Among 14 films that contain tungsten, I searched for one whose density of states near the Fermi level is 0.390 states/eV per atom to within 0.020 states/eV per atom. Each candidate was calculated separately with PBE in GPAW.

Earlier calculations provide the mean nearest-neighbour distance for all candidates. I list them here.

| candidate | crystal structure | film | mean nearest-neighbour distance (Å) |
|---|---|---|---|
| VWSi4(110) | C2/m | 8.9 Å | 2.53 |
| TaNbWC3(010) | Imm2 | 6.7 Å | 2.14 |
| WSiGe(100) | – | 8 Å, Ge at the surface | 2.60 |
| W2B(101) | I4/mcm | 5.4 Å | 2.30 |
| Ti2W5Si5Ge3(100) | – | 8 Å, Ti at the surface | 2.60 |
| WSi2(100) | I4/mmm | 9.7 Å | 2.58 |
| W2Mo(010) | Cmmm | 9.5 Å | 2.67 |
| WO2(100) | rutile | 7.5 Å | 1.95 |
| WMoSi4(010) | Cmmm | 3.9 Å | 2.51 |
| TiGa6W(010) | C2/m | 3.8 Å | 2.59 |
| WSiC2(11-20) | R3m | 9.3 Å | 1.91 |
| W2SeO3(100) | – | 10 Å, Se at the surface | 2.05 |
| W3Si5Ge(010) | Imm2 | 14.6 Å | 2.59 |
| W3Mo2(100) | C2/m | 13.0 Å | 2.65 |

Among films that contain tungsten, earlier results indicate that a larger mean nearest-neighbour distance usually comes with a higher density of states near the Fermi level. This tells me which candidate to try.

I started with W2Mo(010) and obtained 1.004 states/eV per atom. Since the value exceeds the target, I took WSiC2(11-20), whose mean nearest-neighbour distance is smaller at 1.91 Å. The result was 0.401 states/eV per atom. With this result inside the tolerance, I have found the crystal, after two runs.